The aim is to find the share of Ga replaced by Al at which Ga2O3 (C2/m) has a formation energy of −2.9182 eV/atom, to within 0.0600 eV/atom. Calculations use SevenNet-0 in SevenNet 0.13.0. The setting can take the values 0, 25, 50, 75 and 100 %, and runs at intermediate settings are not possible.

The search begins at 50 %, which gives −2.4540 eV/atom. Too high, but a single run does not tell us the direction. At 0 % the result is −1.8853 eV/atom. A linear estimate from the last two runs puts the target near 91 %. We run at 100 %, the closest available setting, and obtain −3.0373 eV/atom. The target lies between the results at 50 % and 100 %, so we run at 75 %, which lies between them. It gives −2.7445 eV/atom. Between the neighbouring settings 75 % and 100 %, the result passes −2.9182 eV/atom, but neither setting lands within the tolerance. The best available is 100 %, which gives −3.0373 eV/atom. Interpolating linearly between the two results gives an estimate of about 90 %.